Among 14 sheets that contain chlorine, we want the one that reaches an electron affinity of 2.30 eV, within 0.10 eV. We compute the electron affinity with PBE+D3(BJ) in VASP, one crystal after another. We know the band gap of every candidate from earlier calculations. The table shows them.

| candidate | form | band gap (eV) |
|---|---|---|
| MgCl2 | parallel, Cl over a deeper Cl | 5.93 |
| TiCdCl6 | 2 layers | 1.99 |
| InClO | single layer | 2.63 |
| PdPtCl4 | 2 layers | 1.06 |
| AlAgCl4 | single layer | 3.19 |
| Bi4BrCl3O4 | single layer | 2.68 |
| ZrSnN2Cl2 | 2 layers | 1.35 |
| BeCl2 | 4 layers | 5.85 |
| NaBiCl4 | single layer | 2.86 |
| LuYCl6 | 2 layers | 4.94 |
| Zr2TiSnN4Cl4 | single layer | 1.38 |
| NbS2Cl2 | 2 layers | 1.50 |
| HfCdCl6 | single layer | 3.72 |
| YCl3 | single layer | 5.00 |

For sheets that contain chlorine, earlier results tell us something useful: when the band gap is larger, the electron affinity is mostly smaller. So we let the band gap steer the search.

We start with InClO, and its electron affinity comes out at 5.01 eV. That is too high, so we pick a crystal with a larger band gap: MgCl2, at 5.93 eV, which gives 2.26 eV. This crystal fits 2.30 eV, and the search ends here after two runs.